We look for the biaxial strain in the (0001) plane that gives Si4SnC5 (P3m1) a density of 4.30 g/cm³, within 0.01 g/cm³. Each run is a PBEsol calculation in Quantum ESPRESSO. You can run the calculation at -0.8, 0, +0.8 and +1.6 %, but at no other setting.

Run 1 is at 0 %. We get 4.24 g/cm³.
So far the result is too low. We use a known fact here: stretching a crystal usually lowers its density. This points to −0.8 %, which gives 4.30 g/cm³.
The result is within the tolerance. The search is done.